For GaAs (zinc blende), the share of Ga replaced by Al is sought at which the volume per atom comes to 23.986 Å³, with a tolerance of 0.020 Å³. Each run is a PBE calculation in GPAW. Calculations are available only at 0, 25, 50, 75 and 100 %.

The initial run is made at 75 % and gives 23.683 Å³. A value below the target after one run leaves the direction open, so the next run is placed at 25 %. The result is 23.875 Å³. The last step went in the right direction but not far enough, so the next run is made further on, at 0 %. It gives 23.972 Å³. The value falls within the tolerance, which ends the search after three runs.